Finding the biaxial strain in the (001) plane that gives Si3GeO8 (Cmmm) a wanted volume per atom

For Si3GeO8 (Cmmm) I look for the biaxial strain in the (001) plane that brings the volume per atom to 8.670 Å³ within 0.008 Å³. The runs are rigid-ion Morse calculations done in LAMMPS. I can only run calculations at the following settings: -0.5, 0, +0.5 and +1 %.

The first run, at 0 %, gives 8.613 Å³.
So far the result is too low. It is known that stretching a crystal usually gives it more volume. This points me to +0.5 %, and that run gives 8.668 Å³.
The result falls inside the tolerance, and I stop the search at this point.